The share of S replaced by Se at which AlWS4 (Cmmm) reaches a target formation energy

We sought the share of S replaced by Se at which the formation energy of AlWS4 (Cmmm) reaches −0.5155 eV/atom, within 0.0100 eV/atom, using r2SCAN calculations in the unnamed code. No setting other than 0, 25, 50, 75 and 100 % is accessible to the calculations.

The first run, at 100 %, gave −0.3811 eV/atom.

Starting at the limit of the range, the first run gave too high a value. The remaining settings all lie on one side of it. Of these, 75 % comes next. Its run gives −0.4849 eV/atom.

A further step in the same direction, to 25 %, gave −0.6049 eV/atom.

Since the results at 25 % and 75 % bracket the target, we next ran at 50 %, which lies between them, and obtained −0.5585 eV/atom.

No available setting meets the tolerance. The results for 50 % and 75 %, two adjacent settings, lie on either side of −0.5155 eV/atom. The better of these is 75 %, giving −0.4849 eV/atom. Interpolating linearly between them, the target would be reached at about 65 %.